### Search among gallium-doped crystals that contain oxygen for a specified change in volume per atom

To find which of 11 gallium-doped crystals that contain oxygen has a change in volume per atom of 1.5 % within 0.2 %, calculations with r2SCAN+rVV10 in the unnamed code were carried out candidate by candidate. For each candidate, the distance to the site's neighbours is known from previous calculations and is shown in the table below.

| candidate | crystal structure | defect | mean distance to neighbours (Å) |
|---|---|---|---|
| Ti3Pb2O8 | C2/m | Ga-doped, cell of 26 atoms | 1.843 |
| AlAgO2 | Pna2_1 | Ga-doped, cell of 32 atoms | 1.831 |
| ZnAl2O4 | spinel | Ga-doped, cell of 56 atoms | 1.974 |
| YScSi2O7 | C2 | Ga-doped, cell of 33 atoms | 1.819 |
| AlPO4 | I-4 | Ga-doped, cell of 30 atoms | 1.817 |
| NiMoO4 | P2/c | Ga-doped, cell of 24 atoms | 1.982 |
| PbO | Pbcm | Ga-doped, cell of 32 atoms | 2.042 |
| Mg3Zn2CdO6 | P31m | Ga-doped, cell of 36 atoms | 1.863 |
| In2O3 | R-3c | Ga-doped, cell of 30 atoms | 2.042 |
| BiFeO3 | R3c | Ga-doped, cell of 40 atoms | 2.002 |
| PbO2 | Pa-3 | Ga-doped, cell of 24 atoms | 2.034 |

Among gallium-doped crystals that contain oxygen, a larger distance to the site's neighbours has been found in earlier results to go mostly with a smaller change in volume per atom, and the choice of candidates was guided accordingly. For Ga-doped PbO2, the first candidate, the calculation gave -3.3 %. A crystal with a smaller distance to the site's neighbours was needed after this low value, and Ga-doped YScSi2O7, at 1.819 Å, was calculated, giving 2.0 %. Drawing a straight line through the last two results gives a distance to the site's neighbours of about 1.839 Å. Calculation of Ga-doped Ti3Pb2O8, the nearest remaining candidate at 1.843 Å, yielded -0.5 %. A straight line through the last two results places the target at a distance to the site's neighbours of about 1.824 Å. Of the remaining candidates, Ga-doped AlAgO2 comes nearest (1.831 Å), and it gave 0.8 %. The search for a crystal with a target of 1.5 % ended without success. It was inferred from the results and from the guiding rule that the distance to the site's neighbours of such a crystal should lie between 1.819 Å and 1.831 Å. No untried candidate was available in this range, and the closest result recorded was Ga-doped YScSi2O7's, at 2.0 %.